Among 14 crystals of space group P-4m2, I looked for one with an effective hole mass of 0.292 mₑ to within 0.060 mₑ. The calculations were done with PBEsol in the unnamed plane-wave code, one candidate at a time. Here is the minimum direct gap of each candidate, as known from earlier calculations:

```
candidate        minimum direct gap (eV)
ZrTiCo2As2                           1.4
ZrTiCo2P2                            1.5
ZrTiCo2Bi2                           1.0
NbBiO4                               0.8
Ga2AsP                               1.0
Al3AuAs2Se2                          0.4
ZrTiCo2Sb2                           1.2
Al3CuAs2Se2                          0.9
Zr4Hf2Ni3Pt3Ge6                      0.5
CdPbTe2                              1.2
Ga3CuP2S2                            0.7
NbInO4                               2.3
Y2I2NCl                              0.6
KMgScN2                              2.4
```

For crystals of space group P-4m2, earlier results suggest that the minimum direct gap and the effective hole mass mostly rise together: a larger minimum direct gap tends to mean a larger effective hole mass. I chose the candidates with this in mind. The first candidate was NbInO4, with an effective hole mass of 1.640 mₑ. Since the result is above the target, I moved to a smaller minimum direct gap and took Ga3CuP2S2 (0.7 eV), which gave 0.317 mₑ. Since that is close enough to 0.292 mₑ, this crystal is the one the search was meant to find, and the search ends after two runs.